For LaLuSc2Se6 (P3m1), the volume per atom is to be brought to 24.96 Å³, within 0.02 Å³, by choice of strain along [1-100] under uniaxial stress. Each run is a calculation with PBEsol in GPAW. Runs can be carried out at -4.5, -3, -1.5 and 0 % and at no other setting.

At 0 %, the first run yields 24.64 Å³. The first run, made at the end of the available range, gave too low a value. This leaves the settings on one side only. Of these, −1.5 % is next, and it yields 24.70 Å³. The value moved toward the target but did not reach it. Going further, to −3 %, gives 24.81 Å³. From the last two runs, a straight line puts the target near −5.0 %. Taking the closest setting, −4.5 %, gives 24.97 Å³. The deviation from the target 24.96 Å³ is within the tolerance. The search ends here.